This report covers a search for the pressure that gives SiGe (zinc blende) a lattice parameter a of 5.532 Å within 0.002 Å, based on Tersoff calculations in LAMMPS. Calculations are restricted to the settings 0, 0.5, 1, 1.5 and 2 GPa.

At 1 GPa, the first calculation yields 5.521 Å. Status: the value is too low. It is known that pressure usually shortens the lattice parameters. Setting 0 GPa lies on the side this indicates, and its result is 5.542 Å. A straight line through the two latest points meets the target near 0.48 GPa, so 0.5 GPa is chosen. Result: 5.531 Å. That meets the target of 5.532 Å within the set tolerance, so no further runs are needed.